Calculations with r2SCAN+D3(BJ), run in the unnamed code, are used here to find the biaxial strain in the (001) plane that brings the static permittivity of SrCa2F6 (I4/mmm) to 6.76 within 0.05. Here the choice is restricted: a run can be set up at -2, -1, 0, +1 and +2 %, but nowhere else.

At 0 %, the starting point, the result is 7.04. With the value too high and no direction yet known, the next calculation goes to -2 %. It returns 6.59. A linear estimate puts the target at about -1.2 %. With -1 % as the closest available setting, the calculation returns 6.79. That is within the tolerance, so the search ends after three runs.